Out of 11 crystals that contain tungsten, the aim was to find one with a maximum zone-centre phonon frequency without LO shift of 707.8 cm⁻¹, allowing 30.0 cm⁻¹. Candidates were calculated one after another with PBE in CP2K 2026.2.

Before the search, we gathered the mean nearest-neighbour distance of each candidate from earlier calculations:

| candidate | structure | mean nearest-neighbour distance (Å) |
|---|---|---|
| WO3 | P-42_1m | 1.7905 |
| TaW | Cmmm | 2.7839 |
| Al3W | I4/mmm | 2.7125 |
| TaW2 | I4/mmm | 2.7636 |
| AlWN2 | P-3m1 | 2.0672 |
| SrWO4 | I4_1/a | 1.9316 |
| W2MoSi6 | C222 | 2.5718 |
| TaW5 | Cmmm | 2.7505 |
| WC | P6_3mc | 2.0040 |
| CrWP4 | Cm | 2.2603 |
| W2Mo | CdI2 type | 2.7443 |

For crystals that contain tungsten, earlier results indicated that a larger mean nearest-neighbour distance mostly went with a lower maximum zone-centre phonon frequency without LO shift. We used this to choose among the candidates.

Starting with CrWP4, we found a maximum zone-centre phonon frequency without LO shift of 521.6 cm⁻¹.

The last value fell short of the target, so WC, with its smaller mean nearest-neighbour distance of 2.0040 Å, was calculated next, giving 704.1 cm⁻¹.

The result was within the tolerance of the target, which identified this crystal as the one sought.